**Finding the right biaxial strain in the (001) plane for the band gap of MgGe2SnN4 (Cm)**

You wanted to know what biaxial strain in the (001) plane brings the band gap of MgGe2SnN4 (Cm) to 0.493 eV, give or take 0.030 eV. I ran PBE calculations in CP2K to find out. For the geometries, I used structures that had been relaxed with PBEsol beforehand. I should mention that I'm limited to -2.4, -1.2, 0, +1.2 and +2.4 %, and runs at any other setting aren't possible.

The first run, at 0 %, gave 0.775 eV. Too high, then, though from one point there's no telling which way to go. I therefore did a second run at +1.2 %, which came out at 0.913 eV. A linear estimate from the last two points puts the target at roughly -2.5 %, so the next run was at -2.4 %, the closest available setting, giving 0.501 eV. That falls within the tolerance, so no further runs were needed.